The question here is at which biaxial strain in the (11-20) plane the density of Li2NbBiO6 (R-3) reaches 6.27 g/cm³, within 0.01 g/cm³. I answered it with PBEsol calculations in the unnamed code. Keep in mind that we can run it at -3, -2, -1 and 0 %, and at no other setting.

The first setting tried was 0 %, and it gave 6.10 g/cm³.

Up to now the value is too low. It is known that stretching a crystal usually lowers its density. Following that, the search moves on to -2 %, where the result is 6.27 g/cm³. This result is close enough to 6.27 g/cm³, so no further runs are needed. The search took two runs in total.